### Crystals of three elements with a given minimum optical phonon frequency

Which of 11 crystals of three elements has a minimum optical phonon frequency of 66.71 cm⁻¹, within 6.00 cm⁻¹? The minimum optical phonon frequency is calculated with HISS in the unnamed plane-wave code, one candidate at a time.

The table lists the volume per atom of every candidate, taken from earlier calculations.

| candidate | volume per atom (Å³) |
|---|---|
| Hf3C2N (I4/mmm) | 12.1 |
| TiAlAg2 (P4/mmm) | 16.9 |
| CaCuP (P6_3/mmc) | 18.5 |
| CaCuSb (P6_3/mmc) | 23.7 |
| Ti3SbO2 (P-3m1) | 12.5 |
| LiCo2Ge (Heusler) | 10.3 |
| Y3Zn2Ag (P4/mmm) | 23.5 |
| GaCuSe2 (I-42d) | 21.8 |
| MgSiO3 (Cmcm) | 8.0 |
| MnAlCu2 (Heusler) | 13.7 |
| CaCuAs (P6_3/mmc) | 20.0 |

Within crystals of three elements, earlier data link a larger volume per atom with a lower minimum optical phonon frequency in most cases. This guides the choice, and the rule is not applied beyond crystals of three elements. First candidate: Y3Zn2Ag, giving 77.23 cm⁻¹. Too high: the search moves to a larger volume per atom, choosing CaCuSb (23.7 Å³). The result is 63.12 cm⁻¹. This matches the target of 66.71 cm⁻¹ within the tolerance, so the crystal is the one looked for.